Here the thickness of a film with (110) faces is varied until the electron affinity of TiO2 (I4_1/amd) comes to 4.337 eV, allowing 0.020 eV either way. Each run is an r2SCAN+rVV10 calculation in the unnamed plane-wave code. Of all the settings one might want, only 4, 6.7, 9.3 and 12 Å can actually be computed.

Starting at 4 Å, the calculation gives 3.994 eV. The first run used a setting at one end of the range, and its value came out too low. That leaves only the settings on one side, so the next run uses 9.3 Å. It gives 4.340 eV. That falls within the tolerance around the target, which ends the search.